**Li2SnF6 (P321): solving for the share of Sn replaced by Si at a wanted band gap**

For Li2SnF6 (P321), I searched for the share of Sn replaced by Si that gives a band gap of 7.25 eV within 0.20 eV, using r2SCAN+D3(BJ) in the unnamed plane-wave code. The setting can only take the values 0, 33.3, 66.7 and 100 %.

I began at 33.3 % and got 6.65 eV.

Below the target, and one run cannot tell which way to move. At 66.7 %: 7.13 eV. That is close enough to 7.25 eV to be within the tolerance, so no further runs are needed.